## LaYAl2O6 (Imm2) and pressure: a step-by-step search for a wanted change in volume per atom

The task is to find the pressure at which LaYAl2O6 (Imm2) has a change in volume per atom of -1.3 %, give or take 0.2 %. We use LAK in VASP 6.6.1 and try one setting after another. Only 3, 6, 9 and 12 GPa are available as settings for the runs, and any answer must be chosen from among them.

To get started, we calculate at 12 GPa and obtain -5.2 %. Since the first run sat at the edge of the available settings and its value was too low, all remaining candidates lie on one side. Of these, 6 GPa comes next, and it gives -2.8 %. The last two runs define a straight line that crosses the target at around 2.3 GPa. At 3 GPa, the closest setting to that, the result is -1.4 %. The run at 3 GPa gives -1.4 %, which meets the target, and the search ends here after three runs.